I want to find the pressure at which Pd2Si (P6_3/mmc) has a volume per atom of 13.18 Å³, within 0.06 Å³. For this, I run r2SCAN calculations in VASP. My calculations are restricted to the settings 0, 5, 10, 15 and 20 GPa, so I cannot evaluate any value in between.

I start at 0 GPa. The result is 14.15 Å³. The last run left the value too high. Given that pressure lowers the volume per atom, the next setting should be 5 GPa. With it I get 13.78 Å³. Drawing a straight line through the last two runs puts the target at roughly 13.1 GPa. I take 15 GPa, the nearest available, and get 13.20 Å³. The result lies within the tolerance. I end the search after three runs.

I list the complete sequence of runs below, in the order in which I performed them.

| pressure (GPa) | volume per atom (Å³) |
|---|---|
| 0 | 14.15 |
| 5 | 13.78 |
| 15 | 13.20 |